# Target mean nearest-neighbour distance of Ge (diamond): search over the biaxial strain in the (110) plane

At which biaxial strain in the (110) plane does Ge (diamond) reach a mean nearest-neighbour distance of 2.4128 Å, within 0.0010 Å? This is answered with LDA calculations in GPAW. Only the settings -1.5, -1, -0.5 and 0 % are available for calculation.

The first run, at 0 %, gives 2.4388 Å. The last result was too high. The relevant physical fact is that stretching a crystal usually moves its atoms apart. Accordingly, -1 % was chosen next. This run gave 2.4217 Å. A straight line through the last two runs reaches the target at about -1.52 %. The nearest available setting is -1.5 %, which gives 2.4134 Å. This is within the tolerance. The search is complete.

The table below lists all runs described above in the order in which they were made.

| strain (%) | mean nearest-neighbour distance (Å) |
|---|---|
| 0 | 2.4388 |
| -1 | 2.4217 |
| -1.5 | 2.4134 |